# Finding the share of Ta replaced by Nb at which Ta2O5 (Pbam) reaches a given density

Which share of Ta replaced by Nb gives Ta2O5 (Pbam) a density of 6.130 g/cm³, within 0.100 g/cm³? Runs with r2SCAN in GPAW 26.7.0 settle the question. Calculations are available only at the following settings: 0, 25, 50, 75 and 100 %.

A first run is made at 100 %. It gives 3.709 g/cm³. Since the first run sat at the edge of the available settings and fell short, the next run uses 50 % from the remaining side. The result is 4.914 g/cm³. The last step fell short of the target, so the search continues to 0 %, which gives 6.099 g/cm³. The value falls inside the tolerance around the target, 6.130 g/cm³, and the search ends.